The question is which of 12 crystals that contain indium has a band gap of 2.33 eV, to within 0.09 eV. Candidates are calculated one after the other with PBEsol in GPAW 26.7.0. The atomic positions and cell shapes had been optimised with PBE in advance. The candidates and their known mean atomic masses are listed below.

| candidate | structure | mean atomic mass (u) |
|---|---|---|
| GaInAs2 | R3m | 83.6 |
| Ga3InSb3P | R3m | 90.0 |
| YScAl8In2N12 | Cm | 31.1 |
| AlInO3 | I4/mcm | 38.0 |
| AlGa2InSe6 | Cm | 75.5 |
| Al2Ga3InN6 | P-4m2 | 38.5 |
| CsHf2InO6 | P4/mmm | 70.1 |
| InCuPt2 | P4/mmm | 142.1 |
| In2Se3 | R-3c | 93.3 |
| LuInO3 | R32 | 67.6 |
| In2Ag2Au3Sn2 | Imm2 | 141.5 |
| Y2ScInN4 | I4/mmm | 49.2 |

For crystals that contain indium, the band gap has mostly decreased as the mean atomic mass increased in earlier results. The choice of the next candidate follows this pattern.

1. For the first candidate, LuInO3, the band gap is 2.14 eV.
2. The value falls short of the target, so the search moves to a lower mean atomic mass. The next candidate, Y2ScInN4, has 49.2 u. It yields 0.46 eV.
3. The result for Y2ScInN4 moved away from the target, against the rule of thumb. The mean atomic mass is therefore not all that counts. The search goes on. Since the result is too low, a candidate with a lower mean atomic mass is chosen. YScAl8In2N12 has a mean atomic mass of 31.1 u and gives 2.39 eV.

With this result the sought crystal is found. The search is complete.